### Looking through crystals of space group P6/mmm for a suitable volume per atom

This part looks for a crystal among 11 crystals of space group P6/mmm whose volume per atom is 12.3 Å³, with a tolerance of 0.2 Å³. Candidates are calculated one after the other with PBEsol, using Quantum ESPRESSO. Before the search starts, the mean atomic mass of each candidate is known. The values are given below.

| candidate | mean atomic mass (u) |
|---|---|
| Ta | 180.9 |
| Y3Ni13B2 | 58.4 |
| LaZn3Si2 | 65.2 |
| NiGe | 65.7 |
| Zn2Cd | 81.1 |
| PtSn | 156.9 |
| YRu3B2 | 69.0 |
| Li2Pt | 69.7 |
| CaHfPd10 | 106.9 |
| TiCo6Ge6 | 64.4 |
| YNi4B | 55.7 |

For crystals of space group P6/mmm, previous calculations suggest that a higher mean atomic mass usually goes together with a larger volume per atom. The search made use of this trend.

Starting with Ta, the volume per atom comes out as 18.0 Å³.

Since the result is above the target, a crystal with a lower mean atomic mass is chosen next. This is CaHfPd10, whose mean atomic mass is 106.9 u, and it gives 17.0 Å³.

This is too high, so the next candidate has a lower mean atomic mass: YNi4B, with 55.7 u. It gives 12.0 Å³.

The last two results give a straight line. The target lies at a mean atomic mass of about 58.8 u. Of the candidates left, Y3Ni13B2 is closest (58.4 u). It gives 12.3 Å³.

With this value inside the tolerance, this crystal is the one that was looked for.